The pressure at which In2CdSe4 (I-42m) reaches a desired lattice parameter c

At which pressure does the lattice parameter c of In2CdSe4 (I-42m) reach 11.44 Å, within 0.04 Å? Calculations with PBE in VASP answer this. Each candidate setting must come from this list: 0, 1.5, 3 and 4.5 GPa.

Starting at 0 GPa, we get 12.16 Å. The value so far is too high. Since pressure usually shortens the lattice parameters, the next run moves to 1.5 GPa, which gives 11.86 Å. A linear estimate from the last two results points to about 3.6 GPa. We run the closest setting, 3 GPa, and get 11.63 Å. A linear estimate places the target around 4.2 GPa. We take the nearest setting, 4.5 GPa, and obtain 11.44 Å. That meets the target of 11.44 Å within the tolerance, so no further runs are needed.